Picking from crystals of space group I-4m2 that contain oxygen by band gap

Goal: which of 10 crystals of space group I-4m2 that contain oxygen has a band gap of 0.6 eV, within 0.1 eV? Band gap calculated one candidate at a time, with PBE in the unnamed code. Known from earlier runs: the volume per atom of each candidate. See the table.

```
candidate,volume per atom (Å³)
La2O3,17.2
Zn3S2O,17.2
Mg2ZnO3,12.3
Zn2Cd3O5,14.9
TaNbO,17.8
MgZn2O3,12.3
Bi2Te2O,39.5
Zn5S3O2,16.6
NiGe3O4,22.5
La2NbO5,14.3
```

For crystals of space group I-4m2 that contain oxygen, a larger volume per atom mostly goes with a smaller band gap. That is from earlier results. We use it to pick the next candidate.

1. MgZn2O3 first. Result: 1.4 eV.
2. Too high. Next comes NiGe3O4, whose volume per atom is larger at 22.5 Å³. Its result is 0.6 eV.

That matches the target of 0.6 eV. This is the crystal we looked for.